Matching a desired electron affinity within films that contain selenium

The aim is to identify, from 12 films that contain selenium, a crystal whose electron affinity equals 2.783 eV with a tolerance of 0.060 eV. Candidates are calculated one after another with HSE06@PBE in GPAW. The crystal structures had previously been relaxed with PBEsol.

For each candidate, the band gap is already available from earlier calculations and is reported below.

| candidate | crystal structure | film | band gap (eV) |
|---|---|---|---|
| Bi2Se3(100) | Pnma | 11.7 Å | 1.487 |
| Pb2SeS(11-20) | P3m1 | 5.0 Å | 2.338 |
| Mg2Zn2TeSe3(11-20) | – | 8 Å, Te at the surface | 3.284 |
| Pb5TeSe4(100) | C2/m | 18.9 Å | 0.927 |
| ZnCdSeS(11-20) | R3m | 12.0 Å | 2.351 |
| Cd3Te2Se(100) | I-4m2 | 6.8 Å | 2.066 |
| MgZnSe2(11-20) | R3m | 6.1 Å | 3.234 |
| Zn2HgSe3(100) | Imm2 | 6.1 Å | 2.337 |
| Zn3Te2Se(11-20) | P3m1 | 4.2 Å | 3.265 |
| Sn3TeSe3S2(110) | – | 8 Å, Te at the surface | 0.948 |
| K4TeSe(11-20) | R-3m | 5.6 Å | 2.532 |
| MgSe(10-10) | wurtzite | 3.7 Å | 4.060 |

Among films that contain selenium, previous calculations show that a larger band gap generally accompanies a smaller electron affinity. The selection is informed by this correlation.

ZnCdSeS(11-20) is calculated first and gives 3.903 eV. The result is above the target, so Mg2Zn2TeSe3(11-20), with a larger band gap of 3.284 eV, is calculated next and gives 3.261 eV. The last two results, joined by a straight line, point to a band gap of about 3.979 eV. Among the candidates left, MgSe(10-10) is nearest, with 4.060 eV, and gives 2.783 eV. As this matches the target within the tolerance, the crystal sought has been found and the search terminates.